The biaxial strain in the (001) plane that brings Al2Pt (antifluorite) to a chosen in-plane stress

This search looks for the biaxial strain in the (001) plane that gives Al2Pt (antifluorite) an in-plane stress of 2.72 GPa, within 0.30 GPa. Each run is a calculation with PBE in GPAW. The calculations could be run only at -2, -1, +1 and +2 %.

The search begins at −1 %, which gives −1.42 GPa. So far the value is too low. Physics tells us that more stretching needs more tensile stress. That points the search toward +2 %. The run there gives 2.90 GPa. The value at +2 % is 2.90 GPa, close enough to 2.72 GPa. The whole search needed two runs.